We searched 10 crystals of space group P3m1 that contain selenium for a band gap of 0.24 eV (tolerance 0.04 eV), calculating one candidate after another with LDA in Quantum ESPRESSO. The crystal structures had been relaxed beforehand with PBEsol.

Known values of the mean atomic mass for the candidates are as follows.

```
candidate   mean atomic mass (u)
ZnHgSe2                    106.0
Be5CdSe6                    52.6
Hg6Te5Se                   160.0
AgSbSe2                     96.9
Cd6Te5Se                   116.0
ZnCdSe2                     83.9
PtTeSe                     133.9
NaAsTeSe                    76.1
Zn2Cd2SeS3                  66.3
Zn6Te5Se                    92.4
```

For crystals of space group P3m1 that contain selenium, earlier results show that a higher mean atomic mass mostly goes with a smaller band gap. The choice of candidate follows this.

The search starts with Be5CdSe6, giving 1.34 eV.

The value is too high, so the next candidate, PtTeSe, has a higher mean atomic mass (133.9 u). It yields 0.00 eV.

The last two results, taken on a straight line, point to a mean atomic mass near 119.3 u. Next is Cd6Te5Se, closest at 116.0 u. It gives 0.25 eV.

This meets the target of 0.24 eV, so it is the crystal in question.